The question is at which share of S replaced by Se the volume per atom of Al2CdS4 (spinel) comes to 19.5 Å³, within 0.2 Å³. The runs use PET-MAD-S 1.6 in UPET 0.3.1. The choice of setting is limited to 0, 37.5, 62.5, 87.5 and 100 %.

The search starts at 37.5 %. The result is 20.7 Å³.

Above the target. One point gives no direction. Second run at 87.5 %: 22.4 Å³.

A linear estimate from the last two runs gives about 2 %. The run is made at 0 %, the nearest setting. Result: 19.5 Å³.

This is within the tolerance. The search ends.

Each run described above appears in the table, in the order in which it was made.

\begin{tabular}{lr}
\hline
share replaced (\%) & volume per atom (Å³) \\
\hline
37.5 & 20.7 \\
87.5 & 22.4 \\
0 & 19.5 \\
\hline
\end{tabular}